This brief seeks the share of Hg replaced by Zn that brings the lattice parameter c of Cd4Hg2Se5S (Cm) to 10.09 Å within 0.01 Å, using Stillinger-Weber in LAMMPS. The available settings are limited to 0, 25, 50, 75 and 100 %.

The search starts at 50 %, which gives 10.03 Å. This lies below the target, and one point gives no direction. A second run at 75 % returns 9.96 Å.

By a linear estimate the target lies at about 29 %. The nearest setting is 25 %, and it returns 10.08 Å. The result is close enough to the target, and no further runs are needed.